Using PBE in the unnamed code, we look for the thickness of a film with (11-20) faces that brings the mean nearest-neighbour distance of InN (wurtzite) to 2.1393 Å, within 0.0030 Å. The set of possible runs is fixed: 3.6, 5.4, 7.2 and 9 Å.

The search begins with a run at 5.4 Å, giving 2.1141 Å.

That falls short of the target. To find out which way to go, we add a run at 9 Å, and it gives 2.1388 Å. This meets the target of 2.1393 Å within the tolerance, so no further runs are needed.